A formation energy of -0.2816 eV/atom, within 0.0500 eV/atom, is sought among 9 crystals of space group Pm-3. The formation energy of each candidate is obtained separately from a PBEsol calculation in SIESTA. Earlier calculations give the volume per atom of each candidate, as listed in the table below.

| candidate | volume per atom (Å³) |
|---|---|
| Nb6AlSn | 17.7 |
| CaMgPt6O8 | 11.9 |
| Ta6GaPb | 17.9 |
| V6GaPb | 14.4 |
| Nb6AuPt | 17.2 |
| SrCaPt6O8 | 12.3 |
| CaPt6PbO8 | 12.4 |
| Cr6GaPb | 13.1 |
| Mo6SiGe | 14.7 |

Within crystals of space group Pm-3, previous results suggest that a larger volume per atom usually comes with a higher formation energy, so the volume per atom serves as a guide.

1. The search opens with Nb6AlSn, for which the result is -0.1797 eV/atom.
2. The value is too high, which points to a smaller volume per atom. The next choice, Mo6SiGe at 14.7 Å³, yields -0.2711 eV/atom.

The value is close enough to the target of -0.2816 eV/atom, so the search ends with this crystal.